The question here is which of 10 crystals of space group R3 has a mean nearest-neighbour distance of 1.9575 Å, within 0.0200 Å. We calculate the mean nearest-neighbour distance for one candidate at a time, using PBEsol in Quantum ESPRESSO. Below are the candidates together with their known mean atomic mass.

| candidate | mean atomic mass (u) |
|---|---|
| Li2ZrSeO6 | 28.01 |
| AlGa2InS6 | 47.36 |
| CsHgAs3O6 | 59.48 |
| ScGa2InO6 | 39.52 |
| Sc2AlBiO6 | 42.19 |
| AlGaIn2Se6 | 80.02 |
| Ga3InO6 | 42.00 |
| Ta3MoO6 | 73.48 |
| CsCdAs3O6 | 51.46 |
| CsZnAs3O6 | 47.19 |

Earlier results suggest a useful rule for crystals of space group R3: those with a higher mean atomic mass mostly have a larger mean nearest-neighbour distance. The search followed this rule.

First we calculate Li2ZrSeO6 and obtain 1.8617 Å. The last result falls short, so we go to ScGa2InO6, where the mean atomic mass is higher (39.52 u). The calculation gives 1.9671 Å. That is within tolerance: ScGa2InO6 gives 1.9671 Å, against a target of 1.9575 Å.